Sought: the pressure that gives MoS2 (R3m) a volume per atom of 16.838 Å³ ± 0.030 Å³. Method: PET-OMat-S+D3(BJ). Program: UPET 0.3.1. Calculations are available only at 0, 0.5, 1, 1.5 and 2 GPa.

The first run, at 0 GPa, gives 17.454 Å³. It is known that pressure lowers the volume per atom. As the value so far is too high, the search continued with 0.5 GPa. The result was 17.257 Å³. By a linear estimate from the two latest runs, the target lies at about 1.56 GPa. The run is made at 1.5 GPa, the nearest possible setting, and gives 16.914 Å³. The last step went in the right direction but not far enough. The next run, at 2 GPa, gives 16.750 Å³. No available setting reaches 16.838 Å³ within the tolerance. The two results that enclose it come from the neighbouring settings 1.5 GPa and 2 GPa. 1.5 GPa is the closer one, with 16.914 Å³. Linear interpolation places the target at about 1.73 GPa.

Complete list of runs, in order of execution:

| pressure (GPa) | volume per atom (Å³) |
|---|---|
| 0 | 17.454 |
| 0.5 | 17.257 |
| 1.5 | 16.914 |
| 2 | 16.750 |